# Picking one of the crystals that contain chromium by its transverse speed of sound

The question: which of 12 crystals that contain chromium has a transverse speed of sound of 4.018 km/s, within 0.090 km/s? The transverse speed of sound is calculated with SevenNet-l3i5 in SevenNet, one candidate at a time. For each candidate, earlier calculations provide the mean nearest-neighbour distance. These values are collected below.

```
candidate	mean nearest-neighbour distance (Å)
TiCrAsC (R3m)	2.165
CrPd3Rh5 (Imm2)	2.633
Nb7CrN8 (P-3m1)	2.224
ZrCrN2 (P4/mmm)	2.201
CrMoN2 (Cm)	2.061
MnCrSe2 (P4/mmm)	2.667
Cr3B2 (P4/mbm)	2.061
Cr2FeCoMo2B4 (P2/m)	2.079
CrW3O12 (P4/mmm)	1.909
CrMoN2 (Cc)	2.065
Cr3NiAs4 (P-3m1)	2.489
ZrCrAgSe4 (P2/m)	2.645
```

Earlier results for crystals that contain chromium show a trend. Those with a larger mean nearest-neighbour distance mostly have a lower transverse speed of sound. We use this to guide the choice. Starting with Cr3B2, we obtain 4.755 km/s. Above the target, so we move to a larger mean nearest-neighbour distance. Nb7CrN8 (2.224 Å) yields 4.072 km/s. This crystal is the one sought. The search took two runs.